At which pressure does the volume per atom of Hf3Ti3C4 (P3m1) come to 13.09 Å³, within 0.06 Å³? This is determined from PBEsol calculations carried out in VASP. The set of settings at which runs are possible is limited to 0, 4, 8, 12 and 16 GPa.

A first calculation at 0 GPa gives 13.57 Å³. The current value is too high. It is known that pressure lowers the volume per atom. The search therefore moves to 4 GPa, which yields 13.23 Å³. The value moved towards the target but not far enough. Continuing in the same direction, the run at 8 GPa gives 12.92 Å³. Neither 4 GPa nor 8 GPa gives a result within the tolerance, although they are neighbouring settings and the target, 13.09 Å³, lies between their results. The closest result is 13.23 Å³, for 4 GPa. A linear estimate places the target at about 5.8 GPa.